### Setting the minimum direct gap of LiBr (rock salt) through the pressure

Calculations with G0W0@PBE in ABINIT 10.8.3 are used to find the pressure that brings the minimum direct gap of LiBr (rock salt) to 7.251 eV, within 0.050 eV. Structural relaxation preceded these calculations and used PBEsol. Calculations are available only at the following settings: 0, 5, 10 and 15 GPa.

A first run is made at 5 GPa. It gives 7.931 eV.

The value is too high. With only one run the direction is unknown, so a second run follows at 0 GPa, giving 7.247 eV.

With this value inside the tolerance, the search is complete after two runs.